This search goes through 12 crystals of three elements, one at a time, until one shows a minimum direct gap of 1.616 eV within 0.100 eV. Method: HSE06@PBE in GPAW. Structures were relaxed beforehand with PBE+D3(BJ).

Each candidate is listed with its mean atomic mass, which is already known.

```
candidate,mean atomic mass (u)
SbI3Cl8 (P-1),65.5
CaCdCl4 (C2/m),49.0
Bi2Te2Se (R3m),150.4
Sn2Se3S (P3m1),84.4
WTeS (P-3m1),114.5
MgZnCl4 (C2/m),38.6
Al2TeSe (Cm),65.1
MgGeO3 (P4mm),29.0
AlBiO3 (R3m),56.8
Hg2SiO4 (Fddd),70.5
Al4Se3S (P-6m2),47.1
InAlN2 (P3m1),42.5
```

For crystals of three elements, earlier calculations found a smaller minimum direct gap mostly where the mean atomic mass is higher. The next candidate is picked on that basis.

1. The first candidate is MgGeO3. Its minimum direct gap comes out as 4.043 eV.
2. That is too high, so the next candidate should have a higher mean atomic mass: Sn2Se3S, with 84.4 u, which gives 1.538 eV.

The search ends here, with this crystal as the answer.